At which biaxial strain in the (11-20) plane does the in-plane stress of CaMgO2 (R-3m) reach -4.6 GPa, within 0.4 GPa? We answer this with CHGNet 0.3.0 calculations in the chgnet package. The settings available for the runs are -2, -1, +1 and +2 %, and no others.

Run one is at -1 %. It gives -2.2 GPa.

The value so far is too high. Since more stretching needs more tensile stress, we move to -2 %, which gives -4.5 GPa.

That is within the tolerance, and the search ends after two runs.